# Finding the thickness of a film with (0001) faces at which SiO2 (P3_221) reaches a target electron affinity

Calculations with PBE+D3(BJ) in VASP 6.6.1 were used to determine the thickness of a film with (0001) faces at which SiO2 (P3_221) attains an electron affinity of 4.53 eV, within 0.01 eV. Each structure had been relaxed with PBEsol before the present calculations. Within this study, runs can be made at 5.4, 9.1, 12.7 and 16.3 Å and at no other setting.

A first calculation at 5.4 Å results in 4.69 eV. 12.7 Å was tried next, because the first run, made at the end of the range of settings, gave a value that was too high and left candidates on one side only. It gave 4.53 eV. This lies within the tolerance, and the search for 4.53 eV ended after two runs.